This entry seeks the biaxial strain in the (001) plane at which ZnI2O6 (P2_1) has a density of 5.25 g/cm³. A deviation of 0.01 g/cm³ is accepted. The runs use PET-MAD-S 1.6 in UPET 0.3.1. Each run must use one of the settings -1.5, -0.75, 0, +0.75 and +1.5 %.

A first calculation at +1.5 % yields 5.16 g/cm³. The result up to now is too low. The relevant fact is that stretching a crystal usually lowers its density. This points toward +0.75 %. At +0.75 % the value is 5.21 g/cm³. A straight line through the last two runs reaches the target at about +0.15 %. The nearest available setting is 0 %. It gives 5.25 g/cm³. The target is met at 0 %. The value there is 5.25 g/cm³. The search used three runs.

The following table records each run described above, from first to last.

| strain (%) | density (g/cm³) |
|---|---|
| 1.5 | 5.16 |
| 0.75 | 5.21 |
| 0 | 5.25 |